Target: a band gap of 2.83 eV within 0.10 eV. Candidates: 13 crystals that contain magnesium. Calculations: PW91, GPAW 26.7.0, one at a time. Structures: relaxed with PBE before these calculations.

The table gives the known mean atomic mass of each candidate.

```
candidate              mean atomic mass (u)
Mg3Si2SnN6 (P31m)                      27.7
MgZn3Se2S2 (P3m1)                      55.3
MgCuSe2 (P3m1)                         61.4
YMgAuPb (F-43m)                       129.3
MgTe (wurtzite)                        76.0
MgTiO3 (R-3)                           24.0
MgPbSeS (Pmm2)                         85.6
Mg2SeS (P3m1)                          39.9
Mg2Zn2TeSeS2 (Pm)                      56.3
MgSiO3 (C2/c)                          20.1
Mg2ZnHgTe3Se (Aem2)                    97.0
LiMgVO4 (Cmcm)                         20.9
MgNiBi (half-Heusler)                  97.3
```

The choice is guided by earlier results for crystals that contain magnesium, in which those with a higher mean atomic mass mostly have a smaller band gap.

1. First, YMgAuPb. Result: 0.00 eV.
2. Since the last result is too low, the next candidate has a lower mean atomic mass: MgCuSe2, at 61.4 u, giving 0.00 eV.
3. The result falls short of the target. Next: MgSiO3, whose mean atomic mass is lower (20.1 u). Result: 4.63 eV.
4. Linear estimate from the last two results: mean atomic mass about 36.2 u. Closest remaining candidate: Mg2SeS, at 39.9 u. Result: 2.76 eV.

The result matches the target 2.83 eV, so this is the crystal looked for. The search stops after four runs.